For TaNbAg2O6 (R-3), the strain along [0001] under uniaxial stress giving a minimum direct gap of 1.442 eV, to within 0.005 eV, was sought through a series of calculations with PBEsol in VASP 6.6.1. At no setting other than -1, 0, +1 and +2 % was a run possible.

Starting at 0 %, the calculation returned 1.477 eV. Because the value was too high and the direction of change was not yet known, -1 % was tried next, with a result of 1.500 eV.

The previous step had gone the wrong way. With the direction reversed, the next run at +2 % gave 1.410 eV. From the last two runs, a linear estimate placed the target at roughly +0.9 %. The nearest setting available was +1 %, which gave 1.444 eV. The target of 1.442 eV was thereby met within the tolerance, and the search ended after four runs.